Finding the isotropic strain for a target band gap in PbTiO3 (P4mm)

The task is to find the isotropic strain that gives PbTiO3 (P4mm) a band gap of 2.16 eV. The result may differ from the target by 0.01 eV. Each run uses r2SCAN in the unnamed plane-wave code. Calculations are available only at 0, +2.31, +5.26 and +5.83 %.

The search starts at +5.26 %. The result is 2.35 eV.

The result is above the target. A single run gives no direction. So a second run follows at 0 %, and it gives 2.16 eV. That meets the target of 2.16 eV. No further runs are needed.